Finding the biaxial strain in the (0001) plane that gives Y2O3 (P-3m1) the wanted band gap

At what biaxial strain in the (0001) plane does Y2O3 (P-3m1) reach a band gap of 3.993 eV, within 0.005 eV? To find out, I run calculations with PBEsol in PySCF. The structures used here come from earlier relaxations with PBE. For reference, the settings that can be run are -0.5, 0, +0.5 and +1 %. Values in between cannot be computed directly.

At -0.5 % the result is 4.090 eV. The value from the first run, taken at an end of the range, was too high. The settings left to try all lie on the same side of it. Of these, 0 % is next, with a result of 4.056 eV.

The straight line through the two latest points crosses the target at roughly +0.93 %. At +1 %, the nearest setting, the value is 3.991 eV. That is close enough to the target of 3.993 eV, and the search stops after three runs.